Which biaxial strain in the (010) plane gives Al2CoNi (P2/m) the right strain normal to the plane

Here we're looking for the biaxial strain in the (010) plane that gives Al2CoNi (P2/m) a strain normal to the plane of 0.687 %, within 0.100 %. The calculations are done with PBEsol in GPAW 26.7.0. We can only run it at -1.5, -0.75, +0.75 and +1.5 %, so those are the settings to pick from.

At +1.5 %, the result is -1.215 %. So far the result is too low. The physics helps here: a crystal that is stretched in a plane usually gets thinner across it. Following that, we pick -0.75 %, which comes out at 0.645 %. That lands inside the tolerance around the target of 0.687 %, so we stop.